The target is a volume per atom of 19.381 Å³ for ZrPtS4 (P2/m), with a tolerance of 0.040 Å³. We vary the biaxial strain in the (100) plane and compute each setting with PBE+D3(BJ) in VASP. Runs are possible only at -1.6, -0.8, 0, +0.8 and +1.6 %, and the search therefore stays within this set.

We begin with a run at 0 %. It gives 19.683 Å³. The current value is too high. Since stretching a crystal usually gives it more volume, the search moves to -0.8 %, which gives 19.497 Å³.

Drawing a straight line through the last two results, we expect the target at about -1.30 %. The run at -1.6 %, the nearest setting, yields 19.306 Å³. No setting meets the tolerance. The results for -1.6 % and -0.8 %, which are neighbours, bracket the target of 19.381 Å³. We report -1.6 %, with 19.306 Å³, as the closest, and linear interpolation places the target near -1.29 %.

The table that follows gives the complete list of runs, ordered as we perform them.

```
strain (%)	volume per atom (Å³)
0	19.683
-0.8	19.497
-1.6	19.306
```